The task is to find, among 11 crystals that contain niobium, one with a formation energy of −1.8277 eV/atom, within 0.0500 eV/atom. Candidates are calculated one by one with rVV10 in the unnamed plane-wave code.

We start from known values. Earlier calculations give the following volume per atom for the candidates:

```
candidate       structure  volume per atom (Å³)
NbW3Se8              Pmm2                 21.70
NbBr2O                 C2                 23.24
NbPb2SbO6            Pmm2                 16.79
NbTeS                 R3m                 24.05
ScZr2NbF6            Amm2                 15.68
NbReMo2S8           P-6m2                 18.91
NbW2MoSe8            Pmm2                 21.67
Nb3SnS8             P-3m1                 21.65
Ta2NbWTe3Se2S3       P3m1                 23.29
NbSnSe2S2           P-3m1                 23.10
NbMoSeS3               Pm                 19.81
```

Earlier data on crystals that contain niobium help here. Those with a larger volume per atom tend to have a higher formation energy. So the volume per atom points to the next candidate. The search begins with NbSnSe2S2, whose formation energy is −0.6237 eV/atom. Too high. Next comes a crystal with a smaller volume per atom, NbReMo2S8 (18.91 Å³). Result: −0.8589 eV/atom. The result is above the target. So the next pick is ScZr2NbF6, with a smaller volume per atom of 15.68 Å³. It gives −2.5568 eV/atom. The last two results define a straight line. It meets the target near a volume per atom of 17.07 Å³. Closest left: NbPb2SbO6, at 16.79 Å³, giving −1.7991 eV/atom. The tolerance is met, so this is the crystal we wanted.